## How the shear strain between [100] and [001] sets the minimum direct gap of Pb2SeS (P4/nmm)

At what shear strain between [100] and [001] does the minimum direct gap of Pb2SeS (P4/nmm) reach 0.253 eV, to within 0.009 eV? Calculations with rVV10 in the unnamed plane-wave code answer the question. The choice is limited, as the calculations can be carried out only at 0, +0.75, +1.5 and +2.25 %.

The first run, at 0 %, gives 0.360 eV.

The search began at an extreme setting, and the result came out too high. That leaves settings on one side only. Trying +1.5 % next gives 0.272 eV.

We are heading the right way but have not gone far enough, so +2.25 % comes next. It gives 0.225 eV.

The search ends without a match. The target of 0.253 eV lies between the results for +1.5 % and +2.25 %, which are neighbouring settings, but neither comes within the tolerance. The closer of the two is +1.5 %, at 0.272 eV, and a straight line between the two results would reach the target at about +1.80 %.

Here, for completeness, are all the calculations in the order they were done.

<table>
<tr><th>strain (%)</th><th>minimum direct gap (eV)</th></tr>
<tr><td>0</td><td>0.360</td></tr>
<tr><td>1.5</td><td>0.272</td></tr>
<tr><td>2.25</td><td>0.225</td></tr>
</table>